At which strain along [001] under uniaxial stress does the band gap of Sb2AsPO10 (C2) reach 2.199 eV, within 0.009 eV? This section answers the question with PBE calculations in VASP 6.6.1. Calculations are available only at -2.25, -1.5, -0.75 and 0 %.

At 0 %, the starting point, the value is 2.131 eV. A value that is too low at the extreme setting of the range leaves only one direction open. The search continued with -0.75 % and obtained 2.200 eV. The result is close enough to 2.199 eV to lie within the tolerance, so the search stops here. Interpolation between the runs places the exact value of 2.199 eV at about -0.739 %.